# Search over biaxial strain in the (111) plane for the target strain normal to the plane of BaS (rock salt)

Target: a strain normal to the plane of -0.7 % for BaS (rock salt), tolerance 0.1 %. Variable: biaxial strain in the (111) plane. Calculations: PBE in VASP 6.6.1. Runs are available only at the following settings: -1.5, -0.75, +0.75 and +1.5 %.

Starting at -0.75 %, the calculation gives 0.7 %.

Value so far: too high. Known behaviour: a crystal that is stretched in a plane usually gets thinner across it. Next setting: +1.5 %, result -1.3 %.

Drawing a straight line through the last two points puts the target near +0.82 %. The run at +0.75 %, the closest available setting, gives -0.7 %.

This is within tolerance of the target, and the search ends.